Finding the biaxial strain in the (0001) plane that gives InTe (P-6m2) the effective hole mass we want

For InTe (P-6m2), we look for the biaxial strain in the (0001) plane that brings the effective hole mass to 0.180 mₑ, within 0.005 mₑ. Each run uses r2SCAN in VASP 6.6.1. We take the crystal structures as relaxed beforehand with PBE+D3(BJ), and compute everything here on top of them. Here the calculations cover -1.5, -0.75, 0, +0.75 and +1.5 % and no other settings.

Our first try is at 0 %, and it comes out at 0.151 mₑ. That is too low, and one run doesn't tell us which way to go, so we try -1.5 % next, which gives 0.198 mₑ. The linear estimate from the last two runs puts the target at about -0.93 %. So we go to -0.75 %, the nearest setting we have, which gives 0.178 mₑ. We are within the tolerance now, so we can stop. In total it takes three runs.